### Finding the biaxial strain in the (10-10) plane that gives SnPb (R-3m) a chosen volume per atom

The aim is to find the biaxial strain in the (10-10) plane at which SnPb (R-3m) has a volume per atom of 30.4 Å³, to within 0.1 Å³. Each trial setting is calculated with MACE-MPA-0 using MACE. Runs are available at -3, -1.5, 0, +1.5 and +3 % and at no other settings.

The search opens with a run at 0 %, which gives 29.9 Å³. The value obtained so far is too low. Since stretching a crystal usually gives it more volume, the next run uses +3 %, which gives 30.5 Å³. With this result inside the tolerance, we stop after two runs. Interpolation between the runs puts the setting for 30.4 Å³ itself at about +2.50 %.